### Which of the films that contain arsenic has the wanted ionisation energy?

This example searches 9 films that contain arsenic for an ionisation energy of 5.510 eV, within 0.030 eV. Using GPAW 26.7.0 with LDA, we calculate the candidates one by one.

The table below lists the band gap of each candidate, taken from earlier calculations.

```
candidate        crystal structure    film  band gap (eV)
GaAl3As4(010)                   Cm   8.0 Å           1.57
AlAs(10-10)               wurtzite  13.8 Å           1.39
AlIn3As4(010)                   Cm   4.2 Å           1.51
Al3AsP2(100)                  Imm2   5.8 Å           0.31
InBAs2(11-20)                  R3m   7.5 Å           0.43
Ga2AsP(11-20)                  R3m   5.9 Å           0.19
BeGeAs2(11-20)                 R3m   3.8 Å           0.86
B6AsP2N3(10-10)               P31m  13.0 Å           0.16
GaInBiAs(11-20)               P3m1   6.5 Å           0.40
```

For films that contain arsenic, a larger band gap has mostly gone together with a higher ionisation energy in earlier results. We use this to decide which candidate to try. Our first choice is Ga2AsP(11-20), and its ionisation energy turns out to be 5.376 eV. Below the target: a larger band gap is needed, and InBAs2(11-20), at 0.43 eV, gives 5.000 eV. Contrary to the rule of thumb, InBAs2(11-20) takes us further from the target. This shows that the band gap is not the only thing that matters, and we go on. As the value falls short of the target, a crystal with a larger band gap is chosen next. This is AlAs(10-10), at 1.39 eV, and the result is 5.513 eV. Since the result lies within the tolerance of the target, this is the crystal we were searching for.